Tuning the lattice parameter c of MgZnSeS (P3m1) by share of Zn replaced by Cd

Search over share of Zn replaced by Cd for MgZnSeS (P3m1). Target lattice parameter c: 6.759 Å within 0.010 Å. Each run is a PBEsol calculation in the unnamed plane-wave code. Calculations can be done for 0, 33.3, 66.7 and 100 % and for no other settings.

At 0 %, the first calculation gives 6.499 Å. An extreme setting was used for the first run. The value it gave was too low. The search can only move one way from there. 33.3 % came next. It gave 6.555 Å. The last step went the right way but not far enough. The next run is at 66.7 %. It gives 6.638 Å. The value moved toward the target but did not reach it. 100 %, further on, gives 6.753 Å. This is close enough. The search is complete after four runs.